**Data on W5MoN6 (P-6m2): strain along [0001] under uniaxial stress and the resulting mean nearest-neighbour distance**

The question is which strain along [0001] under uniaxial stress gives W5MoN6 (P-6m2) a mean nearest-neighbour distance of 2.1649 Å, within 0.0004 Å. It is answered by calculations with PET-OMAD-S, carried out in UPET 0.3.1. Calculations are available only at the following settings: -2.25, -1.5, -0.75 and 0 %.

At -0.75 %, the first run yields 2.1712 Å. The next run uses -2.25 % and gives 2.1649 Å. This choice follows from the value so far being too high, since stretching a crystal usually moves its atoms apart. As this falls within the tolerance, the search is complete.